This protocol describes a search through 10 crystals that contain tungsten for a formation energy of 0.100 eV/atom, within 0.020 eV/atom. The candidates are calculated one by one with MACE 0.3.16 at the MACE-MPA-0 level. For each candidate, the mean nearest-neighbour distance is known from previous calculations, as listed here.

```
candidate  structure  mean nearest-neighbour distance (Å)
Co2W        P6_3/mmc                                2.454
MnW             Cmm2                                2.518
Ti2TaAlW4     P4/mmm                                2.748
TaWMo2C4        P3m1                                2.198
RuW            Fd-3m                                2.764
MnW             Cmmm                                2.590
MnW             R-3m                                2.691
WSiGe         P3_212                                2.604
Nb2W2C3N        Fmm2                                2.193
HfWS8           P422                                2.315
```

Earlier results for crystals that contain tungsten show that those with a larger mean nearest-neighbour distance mostly have a higher formation energy. This guides the choice of the next candidate.

1. We start with MnW (R-3m) and obtain a formation energy of 0.337 eV/atom.
2. Too high. The next candidate should have a smaller mean nearest-neighbour distance, so we take MnW (Cmm2), whose mean nearest-neighbour distance is 2.518 Å. Result: 0.100 eV/atom.

The search is complete: this is the crystal we were after, found after two runs.